A series of GFN1-xTB calculations with tblite 0.8.0 was used to identify the biaxial strain in the (0001) plane at which the density of WMoSe4 (P-6m2) comes to 8.30 g/cm³, within 0.02 g/cm³. Calculations are available only at the following settings: -0.75, 0, +0.75 and +1.5 %.

The search started at +0.75 % with a result of 8.41 g/cm³. Because stretching a crystal usually lowers its density, a value that is too high indicates on which side the target lies. The next run was therefore made at +1.5 % and yielded 8.30 g/cm³. The result is within the tolerance, so no further runs were required.